### Locating the strain along [010] under uniaxial stress at which SiO2 (C222_1) attains a target volume per atom

Calculations with PBEsol, performed in Quantum ESPRESSO 7.5, are used to determine the strain along [010] under uniaxial stress at which the volume per atom of SiO2 (C222_1) equals 15.608 Å³ to within 0.050 Å³. Calculations are available only at the following settings: 0, +1.5, +3 and +4.5 %.

The search begins at 0 %, where the result is 15.265 Å³. So far the value is too low. It is known that stretching a crystal usually gives it more volume. The search therefore moves to +1.5 %, and the result is 15.504 Å³. The last step moved in the right direction but not far enough. The next run is therefore made further on, at +4.5 %, and gives 15.932 Å³. Between +1.5 % and +4.5 % the target must be crossed. The next calculation is accordingly placed at +3 % and gives 15.738 Å³. The settings +1.5 % and +3 % are neighbours, and the target of 15.608 Å³ lies between their results, but neither result is within the tolerance. The closer of the two is +1.5 %, with 15.504 Å³. A linear interpolation between them reaches the target at about +2.2 %.